There are 12 films that contain silicon to choose from. We want one with a work function of 4.467 eV, give or take 0.040 eV. Each candidate is calculated in turn with PBEsol in VASP. Earlier calculations give the mean nearest-neighbour distance of each candidate. The table lists them.

| candidate | crystal structure | film | mean nearest-neighbour distance (Å) |
|---|---|---|---|
| Si3GeC2(100) | I-4m2 | 9.8 Å | 1.96 |
| NiSi(010) | – | 8 Å, Ni at the surface | 2.30 |
| Pd2SiGe(010) | P2_1/m | 5.2 Å | 2.40 |
| TiNi2SiGe2(110) | – | 8 Å, Ti at the surface | 2.33 |
| Ni2Si(111) | antifluorite | 6.1 Å | 2.23 |
| HfSi(010) | Pnma | 7.5 Å | 2.52 |
| CaNi2Si2(100) | I4/mmm | 7.9 Å | 2.38 |
| TiTaSi2(11-20) | R-3m | 5.4 Å | 2.48 |
| TiNiSi4(11-20) | R-3m | 3.6 Å | 2.30 |
| Co2SiGe(001) | P2_1 | 17.9 Å | 2.30 |
| SrAl2Si2(10-11) | P-3m1 | 6.5 Å | 2.58 |
| Ta2WSi6(001) | C222 | 6.5 Å | 2.56 |

A rule of thumb guides the next pick. In earlier results for films that contain silicon, those with a larger mean nearest-neighbour distance mostly have a smaller work function.

1. The first candidate is Pd2SiGe(010). Its work function comes out at 4.602 eV.
2. That is too high. So the next crystal should have a larger mean nearest-neighbour distance. We pick TiTaSi2(11-20), with 2.48 Å. It gives 4.462 eV.

That is close enough to 4.467 eV. The search among the crystals ends here.